Using MACE with MACE-MPA-0, density is calculated candidate by candidate to find which of 16 crystals of two elements reaches 5.8 g/cm³ within 0.5 g/cm³. Known values of mean atomic mass for all candidates are given in the following table.

| candidate | structure | mean atomic mass (u) |
|---|---|---|
| CrAl3 | Cu3Au type | 33.24 |
| SnPb | R-3m | 162.95 |
| MoO2 | P4_2/mnm | 42.65 |
| CsH | rock salt | 66.96 |
| Ni4Mo | I4/m | 66.14 |
| AlSb | CsCl type | 74.37 |
| PtPb2 | I4/mcm | 203.16 |
| Pd3Pt2 | Immm | 141.88 |
| Ag3Sb | Pmm2 | 111.34 |
| Ta3Nb5 | Pmmm | 125.92 |
| Co3Ag | Cu3Au type | 71.17 |
| InTe | rock salt | 121.21 |
| Ni3Se4 | C2/m | 70.28 |
| Ta3Ni | Cu3Au type | 150.39 |
| NbIn7 | Im-3m | 112.08 |
| Cr3Si | Fm-3m | 46.02 |

For crystals of two elements, earlier results show that a higher mean atomic mass mostly goes with a higher density. This trend guides the choice of the next candidate.

The calculation for Co3Ag comes first and returns 9.4 g/cm³. A lower mean atomic mass is needed, and CrAl3 (33.24 u) is calculated next, returning 3.7 g/cm³. Linear estimation from the latest pair suggests a mean atomic mass near 47.21 u, so Cr3Si (46.02 u) is next, yielding 6.7 g/cm³. The linear estimate for mean atomic mass is about 42.19 u. Of the remaining candidates, MoO2 (42.65 u) is nearest and returns 5.8 g/cm³. After four runs, MoO2 is found to give 5.8 g/cm³, which meets the target.